**Finding the biaxial strain in the (001) plane that gives MgRuSn4 (I4/mcm) the mean nearest-neighbour distance we want**

Suppose we want the mean nearest-neighbour distance of MgRuSn4 (I4/mcm) to be 2.8555 Å, give or take 0.0020 Å. What biaxial strain in the (001) plane is needed? Calculations with PBE, using the unnamed code, will tell us. Only the following settings are available for the runs: -2.4, -1.2, 0, +1.2 and +2.4 %.

The first run, at 0 %, gives 2.8663 Å. With the value currently too high, we can use the fact that stretching a crystal usually moves its atoms apart. This points us to −2.4 %, which gives 2.8403 Å. The last two runs define a straight line, which crosses the target near −1.0 %. The closest setting on offer is −1.2 %. It gives 2.8558 Å. The result is close enough to the target value of 2.8555 Å, so no further runs are needed.